At which biaxial strain in the (001) plane does the mean nearest-neighbour distance of Sr2TiRuO6 (P4/mmm) reach 2.1341 Å, within 0.0010 Å? Answered by PET-OMat-S calculations in UPET. Settings other than -1.2, 0, +1.2 and +2.4 % cannot be run.

The first setting, -1.2 %, gives 2.1128 Å. The result so far is too low, and stretching a crystal usually moves its atoms apart. 0 % is therefore next and gives 2.1254 Å. A straight line through the last two runs reaches the target near +0.8 %. The nearest available setting is +1.2 %, which gives 2.1343 Å. This is within tolerance, and the search ends after three runs.